## Matching a target effective electron mass within crystals that contain germanium

Problem: which of 12 crystals that contain germanium has an effective electron mass of 0.61 mₑ, within 0.02 mₑ? The effective electron mass is calculated with rSCAN in VASP 6.6.1, one candidate at a time.

From earlier calculations, the candidates have the band gaps shown in the table.

```
candidate,band gap (eV)
Si3Ge5Sn2 (I-4m2),0.317
Hf2GeSnO8 (Cmm2),3.219
Si2GeSnO8 (P1),3.687
SiGeO4 (C2),4.631
Mg2SiGeO6 (C2/m),4.469
GeO2 (R32),4.081
Si4GeSn (I-4m2),0.430
Si3Ge7 (R3m),0.688
Si2GeSnO8 (Pmmm),3.212
Zr2GeSnO8 (Cmm2),3.128
HfGeO4 (Cmmm),2.234
HfGeO4 (I-4m2),3.660
```

To choose the next candidate, use the trend seen earlier for crystals that contain germanium: those with a larger band gap mostly have a larger effective electron mass.

1. Starting with HfGeO4 (Cmmm), the result is 0.37 mₑ.
2. The result lies below the target, so GeO2, whose band gap is larger at 4.081 eV, is tried. It gives 0.47 mₑ.
3. Since the value is too low, the search moves to a larger band gap. The choice is SiGeO4 (4.631 eV), which gives 0.61 mₑ.

Match found. The search is complete after three runs.